The question is which of 14 crystals that contain aluminium has an effective hole mass of 0.476 mₑ, within 0.030 mₑ. We calculate the effective hole mass one candidate at a time, with PBEsol in VASP 6.6.1.

Before choosing, we list the band gap of each candidate, which earlier calculations have already provided.

```
candidate	band gap (eV)
YSc4AlIn2N8 (C2/m)	1.1
ScAl2BiO6 (P4_2/mcm)	2.5
AlGa2B3N6 (P31m)	3.7
Al2AsP (I-42d)	1.4
LaAl2BiO6 (P4_2/mcm)	2.8
Al4SbAs3 (P3m1)	0.5
Al5As4P (R3m)	1.3
Al2CuAuTe4 (I-4)	0.8
AlIn4SbAsP3 (P1)	0.6
Al2Ga2InAs5 (Imm2)	0.6
Li2AlBS4 (I-4)	2.9
AlGa2N3 (I-4m2)	2.4
Al2In3P5 (I-4m2)	1.2
AlGaB2N4 (R3m)	2.6
```

For crystals that contain aluminium, earlier results suggest that where the band gap is larger, the effective hole mass is mostly larger as well. That points us toward the next candidate.

We start with Al2Ga2InAs5, which gives 0.126 mₑ.

The result falls short of the target. Next comes Al2AsP, with a larger band gap of 1.4 eV, and it gives 0.289 mₑ.

Treating the last two results as lying on a straight line, we expect the target near a band gap of 2.3 eV. We take AlGa2N3, whose band gap of 2.4 eV is closest, and get 0.463 mₑ.

So this is the crystal in question, and no further candidates need to be checked.